The question is which of 8 crystals that contain tin has an elastic constant C12 of 31.7 GPa, within 3.0 GPa. The elastic constant C12 is calculated for one candidate at a time with rev-vdW-DF2 in VASP 6.6.1.

The following table lists the candidates together with their mean nearest-neighbour distance, taken from earlier calculations.

| candidate | structure | mean nearest-neighbour distance (Å) |
|---|---|---|
| SnPb3O6 | R3 | 2.16 |
| SnSe2 | R-3m | 2.75 |
| FeRu2Sn | Heusler | 2.68 |
| SnIBr | P3m1 | 3.08 |
| Ge3SnO6 | R3 | 1.96 |
| GeSnO2 | P4/nmm | 2.16 |
| SnS2 | R-3m | 2.59 |
| SnTe2 | R-3m | 3.03 |

The selection relies on a trend found earlier for crystals that contain tin: a larger mean nearest-neighbour distance mostly accompanies a lower elastic constant C12. SnPb3O6 is calculated first and gives 79.5 GPa. The result exceeds the target. The next candidate is therefore SnS2, whose mean nearest-neighbour distance is larger at 2.59 Å. Its result is 29.0 GPa. The crystal thus meets the target of 31.7 GPa, and no further candidate is examined.